A target minimum direct gap of 1.747 eV, with a tolerance of 0.050 eV, is set for GaS (single layer). The required biaxial strain in its plane is located by calculations with PBE in PySCF. Runs are restricted to 0, +1.5, +3 and +4.5 %.

The first run, at +1.5 %, gives 2.095 eV. The value exceeds the target. Since the direction is not known from a single run, a second run is made at +4.5 %, giving 1.500 eV. A straight-line estimate through the last two points gives about +3.3 %. The nearest available setting is +3 %, and it yields 1.779 eV. The target of 1.747 eV is thereby met within the tolerance. No further runs are needed.